Finding the biaxial strain in the (0001) plane that gives ZnS (P6_3mc) a target strain normal to the plane

The target here is a strain normal to the plane of -0.96 % for ZnS (P6_3mc), accepted within 0.09 %. Runs at different values of the biaxial strain in the (0001) plane are calculated with PBE in Quantum ESPRESSO 7.5 until one meets it. Only the settings -1.6, -0.8, +0.8 and +1.6 % can be computed.

A first run is made at +0.8 %. It gives -0.46 %. A result that is too high can be corrected with a known relation, namely that a crystal that is stretched in a plane usually gets thinner across it. Following it, the search continues at +1.6 %, which gives -0.92 %. That is close enough to the target of -0.96 %, and the search stops after two runs.